Among 16 crystals that contain chlorine, one with a volume per atom of 24.536 Å³ within 0.600 Å³ is the goal. We compute the volume per atom candidate by candidate with PBEsol in the unnamed code. For every candidate, the mean atomic mass is available beforehand and appears in the table below.

| candidate | structure | mean atomic mass (u) |
|---|---|---|
| Li2AsCl | P-6m2 | 31 |
| LiCl | rock salt | 21 |
| Ca2Cl3F | Pmn2_1 | 34 |
| Ba2Cl3F | Pmc2_1 | 67 |
| Cs4GeSnCl12 | R-3m | 64 |
| Na3ClF2 | Immm | 24 |
| TlCl | rock salt | 120 |
| Na5BrCl4 | I4/mmm | 34 |
| Ba2SrPbI2Cl2F4 | Pm | 81 |
| Bi2TeCl2O | P-4m2 | 105 |
| SrBiClO2 | Cmcm | 73 |
| Cs4GeSnICl11 | Cm | 69 |
| Rb2SbCl6 | Fm-3m | 56 |
| Cd3Br2Cl2F2 | Fmmm | 67 |
| HfCl2 | fluorite | 83 |
| LiAgCl2 | Pmmn | 46 |

Earlier results for crystals that contain chlorine show that those with a higher mean atomic mass mostly have a larger volume per atom, and this guides the choice of the next candidate.

A calculation for SrBiClO2, the first candidate, yields 19.544 Å³. Too low, so we pick a crystal with a higher mean atomic mass. The choice is Bi2TeCl2O, at 105 u, which gives 24.542 Å³. This crystal fits the target of 24.536 Å³, and the search concludes after two runs in total.